Which of 15 crystals that contain arsenic has a band gap of 0.9 eV, within 0.1 eV? Candidates are calculated one by one with r2SCAN in VASP 6.6.1.

Each candidate comes with a known mean atomic mass, as follows:

| candidate | mean atomic mass (u) |
|---|---|
| B6As (R-3m) | 20.0 |
| TaNbAsP (Cm) | 94.9 |
| Y4ScAs5 (I4/m) | 77.5 |
| In8As5P3 (Amm2) | 86.6 |
| Al2Ga2AsP3 (Cm) | 45.2 |
| Al8AsP7 (Cm) | 31.7 |
| Si3As4 (Fd-3m) | 54.8 |
| TaNb3Bi2As2 (Cm) | 128.4 |
| BiAsO4 (P2_1/c) | 58.0 |
| In4Sb3As (P-43m) | 112.4 |
| Na3AsS4 (I-42m) | 34.0 |
| Al3InAs2P2 (P1) | 50.9 |
| AlGa4As5 (I-4) | 68.0 |
| CoAsS (P2/m) | 55.3 |
| Cd2Ge2AsP3 (C2) | 67.2 |

In earlier results on crystals that contain arsenic, mean atomic masses and band gaps mostly move in opposite directions: a higher mean atomic mass, a smaller band gap. That guides the choice. B6As comes first, with a band gap of 2.9 eV. Too high. A crystal with a higher mean atomic mass comes next: Cd2Ge2AsP3, at 67.2 u. It gives 0.9 eV. Done in two runs: this crystal is the one that was looked for.